The question is this. At which strain along [001] under uniaxial stress does the band gap of CaS (rock salt) reach 2.124 eV, within 0.005 eV? Calculations with WC in Elk will answer it. The geometries were not relaxed with the same method. They had been relaxed with PBEsol in advance. Calculations are available only at the following settings: -2, -1, 0, +1 and +2 %.

We begin at +2 %. The result is 2.181 eV. The value from the first run is too high. That run used the outermost setting, so nothing lies further in that direction. We therefore turn to 0 %, and obtain 2.155 eV. On a linear estimate, the target lies at about -2.4 %. The nearest setting we can use is -2 %. There the value is 2.090 eV. A straight line through the last two runs reaches the target at about -1.0 %. The nearest available setting is -1 %. It gives 2.124 eV. This is within the tolerance. No further run is needed.

For reference, the runs are listed below in the order in which they were made.

```json
[
  {"strain (%)": 2, "band gap (eV)": 2.181},
  {"strain (%)": 0, "band gap (eV)": 2.155},
  {"strain (%)": -2, "band gap (eV)": 2.090},
  {"strain (%)": -1, "band gap (eV)": 2.124}
]
```